Search among crystals with the rock-salt structure for a target band gap

A search was made among 8 crystals with the rock-salt structure for a band gap of 4.063 eV, within 0.200 eV, with each candidate calculated in turn using PBEsol in ABINIT. For each candidate, the formation energy obtained in earlier calculations is listed in the table that follows.

\begin{tabular}{lr}
\hline
candidate & formation energy (eV/atom) \\
\hline
CsI & -1.7182 \\
CsCl & -2.0329 \\
NbC & -0.6390 \\
RbH & -0.1882 \\
CsBr & -1.9057 \\
LiI & -1.3921 \\
NaSi & 0.9449 \\
NaBr & -1.6835 \\
\hline
\end{tabular}

The choice of candidates was guided by earlier results for crystals with the rock-salt structure, in which the band gap was mostly smaller where the formation energy was higher.

The first calculation, for CsBr, yielded 4.296 eV. The value lay above the target, so the search moved to a higher formation energy. For CsI, with -1.7182 eV/atom, the calculation gave 3.907 eV. This crystal matched the target of 4.063 eV, and the search ended after two runs.